This section searches for the share of Ge replaced by Sb at which SiGe2Sn (P-4m2) has a lattice parameter c of 5.845 Å, within 0.005 Å. The runs use PET-OMAD-S in UPET. The data set covers 0, 6.25, 12.5 and 25 % and no intermediate settings.

The search opens with a run at 25 %, which gives 5.942 Å. Starting from an end of the range produced a value that was too high, so all remaining candidates lie on one side. Next in line is 12.5 %, with a result of 5.892 Å. A linear estimate from the previous two runs gives about 0.7 %. Next comes 0 %, the nearest available setting, with 5.843 Å. This is within the tolerance, so the search ends here.